At which strain along [111] under uniaxial stress does the band gap of MgO (rock salt) reach 5.68 eV, within 0.02 eV? Calculations with r2SCAN in VASP answer this. Calculations are available only at 0, +0.75, +1.5 and +2.25 %.

Starting at 0 %, the value is 5.73 eV. At the first setting, which lies at one end of those available, the value is too high. It follows that the next candidate is +1.5 %. This run gives 5.57 eV. A straight line through the last two runs reaches the target at about +0.47 %. The nearest available setting, +0.75 %, gives 5.65 eV. No setting meets the target of 5.68 eV. It lies between the results for 0 % and +0.75 %, and the closer of these is +0.75 % with 5.65 eV. Linear interpolation places the target near +0.47 %.